This brief searches 15 crystals that contain zinc for a band gap of 2.4 eV within 0.1 eV. Candidates are calculated one by one with HSE06@PBE in GPAW. Each structure had first been relaxed with PBE.

Known values of mean atomic mass for all candidates are as follows.

```
candidate,mean atomic mass (u)
Mg3ZnSe2S2 (I4/mmm),45
MgZn3Se4 (P-43m),67
MgZnCdHgSe4 (Pm),90
ZnSiN2 (R-3m),30
Mg2Zn2CdO5 (Cm),37
SrLaZnSbO6 (F-43m),51
Mg3Zn3Se5S (Cm),58
Mg3Zn5O8 (C2),33
Mg3ZnSn2O8 (R-3m),36
ZnCdC2O6 (R-3),30
Mg2ZnO3 (P-6m2),27
MgZnGeO4 (Imma),32
Mg2Zn2Te3Se (Pmm2),80
MgZn2CdS4 (Pm),49
ZnS (P6_3mc),49
```

For crystals that contain zinc, earlier data link a higher mean atomic mass to a smaller band gap in most cases, and this steers the selection.

The search starts with MgZnGeO4, which gives 3.7 eV. The last result is too high, so a crystal with a higher mean atomic mass comes next: Mg3Zn3Se5S, at 58 u. It gives 2.6 eV. Drawing a straight line through the last two points gives a mean atomic mass of roughly 63 u. Nearest among the rest is MgZn3Se4 (67 u), yielding 2.4 eV. That matches the target of 2.4 eV within the tolerance, so this is the crystal looked for, found after three runs.